How the biaxial strain in the (001) plane can be chosen to give Hf3Si3N8 (C2) a set density

The question for Hf3Si3N8 (C2) is this: at which biaxial strain in the (001) plane does its density come to 7.571 g/cm³, within 0.008 g/cm³? Calculations with PET-OMAD-S+D3(BJ) in UPET 0.3.1 will tell us. The only settings at which we can run the calculation are -0.5, 0, +0.5 and +1 %.

The search opens with a run at 0 %, which gives 7.677 g/cm³. To correct a value that is too high, we use the fact that stretching a crystal usually lowers its density. It points to +1 % as the next setting, for which we find 7.568 g/cm³. That falls within the tolerance, so no further runs are needed, and the search is complete after two runs.